Finding a target volume per atom among crystals that contain tin

This search looked among 16 crystals that contain tin for one with a volume per atom of 16.39 Å³, within 0.60 Å³. Candidates were calculated one after another using PBE in VASP 6.6.1. The table below gives the known mean atomic mass of each candidate.

| candidate | structure | mean atomic mass (u) |
|---|---|---|
| Ca2TiSnO6 | Pmm2 | 34.27 |
| LaSmFe2Sn4 | Cmcm | 109.47 |
| Mg4SnN4 | P-43m | 30.22 |
| In3Cu4Sn | Pmm2 | 89.67 |
| Sn4Se7S | R3m | 88.31 |
| Ge3Sn3N8 | Imm2 | 49.01 |
| BaTiSnPbO6 | F-43m | 60.71 |
| HfSi2Ge2SnN8 | Pm | 43.62 |
| Tm2Cr3Ge4Sn | C2/c | 90.31 |
| Fe2SiSn2 | Cmce | 75.44 |
| MgSn3S4 | R-3m | 63.58 |
| LaAu2Sn | Heusler | 162.89 |
| Sn2Pb3SeS4 | Cm | 106.62 |
| Si6SnC7 | I-4m2 | 26.52 |
| PrAuSn | P6_3/mmc | 152.20 |
| Sr2HfSnO6 | Fm-3m | 56.84 |

Earlier results for crystals that contain tin showed that those with a higher mean atomic mass mostly had a larger volume per atom. This guided the choice of candidates.

1. First, BaTiSnPbO6 was calculated, giving 13.52 Å³.
2. Since the value was too low, Fe2SiSn2 was calculated next, as its mean atomic mass of 75.44 u was higher. The result was 16.27 Å³.

The search ended here, since this crystal was the one being looked for.